The task is to find the biaxial strain in the (010) plane at which W3MoSe8 (Pmm2) has an effective hole mass of 1.017 mₑ, allowing a deviation of 0.010 mₑ. To do so, we perform calculations with optB88-vdW in SIESTA 5.4.2. It should be mentioned that the crystal structures were taken from an earlier relaxation with rev-vdW-DF2. It should be kept in mind that runs are possible at -1.5, 0, +1.5 and +3 % and at no other settings.

At 0 %, the calculated value is 0.907 mₑ.

We are below the target, and from one result we cannot yet tell the direction. We therefore calculate at +1.5 % as well, with the result 0.829 mₑ.

If we draw a straight line through the last two runs, it meets the target at roughly −2.1 %. We therefore take the nearest available setting, −1.5 %, and obtain 1.014 mₑ.

This lies within the tolerance, and we stop the search at this point.